This memo tracks a search over 14 crystals that contain rhodium. Target density: 6.882 g/cm³, within 0.200 g/cm³. Runs use PBE in GPAW 26.7.0, one crystal at a time. The table lists the known mean atomic mass of each candidate.

| candidate | mean atomic mass (u) |
|---|---|
| RhRu2 (C2/c) | 102 |
| AlRh (CsCl type) | 65 |
| HfRhSi (P-62m) | 103 |
| InRh (CsCl type) | 109 |
| RhRu5 (P-3m1) | 101 |
| ZnRh2O4 (spinel) | 48 |
| LaRhGe3 (I4mm) | 92 |
| MnRh2Ge (Heusler) | 83 |
| Co3Rh (Cu3Au type) | 70 |
| Al2CuRh (P4/mmm) | 55 |
| BaAgRhAs2 (I-4m2) | 100 |
| SrRh2Ge2 (I4/mmm) | 88 |
| Al3Rh2Ir (Cmmm) | 80 |
| Al3Rh2Ru (Cmmm) | 65 |

For crystals that contain rhodium, earlier results show a trend: those with a higher mean atomic mass mostly have a higher density. The search uses this.

The first run is on SrRh2Ge2. It gives 7.456 g/cm³.

Too high. Next is a crystal with a lower mean atomic mass: MnRh2Ge, at 83 u. It gives 9.807 g/cm³.

MnRh2Ge went the wrong way. So the mean atomic mass is not all that counts. We go on. As the value was too high, Al2CuRh was taken next because of its lower mean atomic mass of 55 u. A value of 6.752 g/cm³ was obtained.

This is the crystal that was looked for. The search ends after three runs.